We want the biaxial strain in the (0001) plane that brings the minimum direct gap of CuScO2 (P6_3/mmc) to 4.696 eV, give or take 0.005 eV. Calculations with GLLB-SC, run in GPAW 26.7.0, are used to find it. These runs used structures relaxed previously with PBE. Runs can only be done at -1.6, -0.8, 0, +0.8 and +1.6 %. Nothing in between is available.

First run at 0 %: 4.654 eV.

The value is below the target. With only one point the direction is unknown, so we try +1.6 %, which gives 4.713 eV.

Drawing a straight line through the last two points puts the target near +1.14 %. We run the nearest available setting, +0.8 %, and get 4.686 eV.

Search ends without a match. The target of 4.696 eV falls between the results for +0.8 % and +1.6 %, adjacent settings, and both miss by more than the tolerance. Best available: +0.8 %, giving 4.686 eV. Linear interpolation puts the target at roughly +1.10 %.